### Finding the biaxial strain in the (001) plane that gives LaCuSeO (P4/nmm) a chosen minimum direct gap

For LaCuSeO (P4/nmm), we search for the biaxial strain in the (001) plane that brings the minimum direct gap to 2.56 eV, allowing a deviation of 0.01 eV. All runs use G0W0@PBE in VASP 6.6.1. Before these calculations, the structures were relaxed with a different method, PBEsol. Only the following settings are available for runs: -2.4, -1.6, -0.8 and 0 %.

At 0 %, the starting point, the result is 2.49 eV. An initial calculation at the limit of the range gave a value below the target. Only settings in one direction are therefore left, and -0.8 % follows with 2.52 eV.

From a straight line through the last two points we estimate -1.87 %. The closest setting available is -1.6 %, giving 2.56 eV. That is within the tolerance, and the search is complete.